### Selecting among films that contain lanthanum by ionisation energy

Calculations with GPAW at the HSE06@PBE level are applied to 12 films that contain lanthanum, one at a time, to find a crystal whose ionisation energy is 4.8 eV within 0.1 eV. The crystal structures used here had previously been relaxed with PBEsol. The band gap of each candidate is known from earlier calculations and is listed in the following table.

| candidate | crystal structure | film | band gap (eV) |
|---|---|---|---|
| SrLaGaO4(100) | I4mm | 9.6 Å | 4.10 |
| LaLuY2O6(010) | – | 8 Å, Lu at the surface | 4.09 |
| La2SeO2(11-20) | P-3m1 | 8.1 Å | 3.32 |
| NaLaO2(001) | I4_1/amd | 11.4 Å | 3.28 |
| LaAlH6(11-20) | R-3m | 16.1 Å | 3.20 |
| NaLaCd4P4(100) | P2/m | 14.0 Å | 1.63 |
| LaSbO4(010) | Pbcn | 19.4 Å | 4.42 |
| La2AlGaO6(100) | I4/m | 10.8 Å | 4.98 |
| LiLa2TaO6(010) | P2_1/c | 11.5 Å | 5.16 |
| NaLaS2(110) | I4_1/amd | 8.1 Å | 3.62 |
| LaLuO3(11-20) | P3m1 | 7.5 Å | 4.37 |
| LaTaO4(100) | I-4m2 | 4.0 Å | 5.78 |

Among films that contain lanthanum, earlier results indicate that a larger band gap mostly goes together with a higher ionisation energy, which served as a guide in selecting the next candidate.

Calculated first, LaSbO4(010) has an ionisation energy of 6.5 eV. As the result exceeds the target, the search turns to a crystal with a smaller band gap, namely NaLaO2(001) (3.28 eV), and obtains 4.3 eV. Drawing a straight line through the two most recent results places the target at a band gap of roughly 3.54 eV, which leads to NaLaS2(110) (3.62 eV) and a result of 5.3 eV. A straight line through the last two points indicates a band gap of about 3.45 eV, and La2SeO2(11-20), whose band gap of 3.32 eV is the nearest among the rest, returns 4.7 eV. The crystal thus satisfies the requirement, and the search concluded after four runs.